### Setting the density of GaInAs2 (P-4m2) by adjusting the strain along [110] under uniaxial stress

We look for the strain along [110] under uniaxial stress that brings the density of GaInAs2 (P-4m2) to 5.41 g/cm³, allowing a deviation of 0.01 g/cm³. Each run uses AM05 in VASP 6.6.1. Keep in mind that the crystal can be computed at -1.5, 0, +1.5 and +3 % only.

A first run is made at 0 %, and it gives 5.44 g/cm³. It is known that stretching a crystal usually lowers its density. Since the value so far is too high, this points the search toward +3 %, and that setting gives 5.38 g/cm³. A straight line through the last two runs reaches the target at about +1.5 %. The nearest available setting is +1.5 %, which gives 5.41 g/cm³. That result is close enough to 5.41 g/cm³, and the search stops after three runs.